The target is a volume per atom of 10.468 Å³ (within 0.006 Å³) for LiTaO3 (R-3c). Calculations with PBEsol in the unnamed plane-wave code locate the required strain along [1-100] under uniaxial stress. Runs are available at -2.25, -1.5, -0.75 and 0 % and at no intermediate values.

Initially, at 0 %, the value is 10.598 Å³. Physical reasoning sets the next step: stretching a crystal usually gives it more volume. As the value is too high, the search continues at -0.75 % and obtains 10.556 Å³. From a straight line through the two latest results, the target lies near -2.32 %. We use -2.25 %, the closest setting, and obtain 10.472 Å³. This meets the target: at -2.25 %, the value is 10.472 Å³, after three runs.